### Search over biaxial strain in its plane for a target mean nearest-neighbour distance of Sc2Ge2Se5 (single layer)

Runs with PET-OMAD-S in UPET 0.3.1 were carried out on Sc2Ge2Se5 (single layer) to find the biaxial strain in its plane that gives a mean nearest-neighbour distance of 2.6892 Å, within 0.0020 Å. Calculations can be carried out only at the following settings: -1, 0, +1 and +2 %.

A first run was made at −1 %, giving 2.6844 Å. With the value so far being too low, the search is moved towards +1 %, because stretching a crystal usually moves its atoms apart. This run gives 2.7010 Å. The linear estimate based on the last two runs is about −0.4 %. Since 0 % is the nearest available setting, it was chosen, giving 2.6925 Å. With 0 %, the closest result of 2.6925 Å is obtained, but it is not within the tolerance. The target of 2.6892 Å is enclosed by the results for the neighbouring settings −1 % and 0 %. If a straight line is drawn between these two results, the target is reached at about −0.4 %.

The runs reported so far are collected in the following table, in the order in which they were made.

```json
[
  {"strain (%)": -1, "mean nearest-neighbour distance (Å)": 2.6844},
  {"strain (%)": 1, "mean nearest-neighbour distance (Å)": 2.7010},
  {"strain (%)": 0, "mean nearest-neighbour distance (Å)": 2.6925}
]
```